**Finding the biaxial strain in the (010) plane that gives Si3GeSn4 (Pmm2) a target mean nearest-neighbour distance**

At what biaxial strain in the (010) plane does the mean nearest-neighbour distance of Si3GeSn4 (Pmm2) reach 2.586 Å, to within 0.003 Å? This is answered with a series of r2SCAN calculations in GPAW. Calculations can be carried out only at -2.4, -1.2, 0, +1.2 and +2.4 %, so any answer is restricted to these settings.

At 0 %, the initial run yields 2.570 Å. Because stretching a crystal usually moves its atoms apart and the current value is too low, the workflow selects +2.4 % as the next setting. It returns 2.601 Å. Drawing a straight line through the two most recent points suggests about +1.2 %. The closest setting that can be used is +1.2 %, yielding 2.586 Å. This lies within the tolerance, so the search ends.

The following table records each of the runs in turn, from first to last.

```
strain (%)  mean nearest-neighbour distance (Å)
0                                         2.570
2.4                                       2.601
1.2                                       2.586
```